### Picking one of the crystals with the half-Heusler structure by its minimum direct gap

Using PBE0 in PySCF, we calculate the minimum direct gap of 9 crystals with the half-Heusler structure, one at a time, until we find one at 2.8 eV within 0.2 eV. All calculations start from crystal structures relaxed with PBEsol. The table below lists the mean atomic mass of each candidate, which is already known.

```
candidate	mean atomic mass (u)
BaHF	52.4
LiZnP	34.4
VFeSb	76.2
VRuSb	91.3
CaHF	20.0
SrHF	35.9
HfNiSn	118.6
HfNiGe	103.3
TiCoSb	76.2
```

For crystals with the half-Heusler structure, earlier results point to an opposite trend: a higher mean atomic mass mostly means a smaller minimum direct gap. That trend guides our choice.

1. Starting with HfNiGe, we find a minimum direct gap of 2.5 eV.
2. We are too low, which points to a crystal with a lower mean atomic mass. With 91.3 u, VRuSb fits, and it gives 2.5 eV.
3. Too low. The next candidate should have a lower mean atomic mass, so we pick VFeSb, with 76.2 u, and get 2.8 eV.

This crystal matches the target of 2.8 eV, so the search ends after three runs.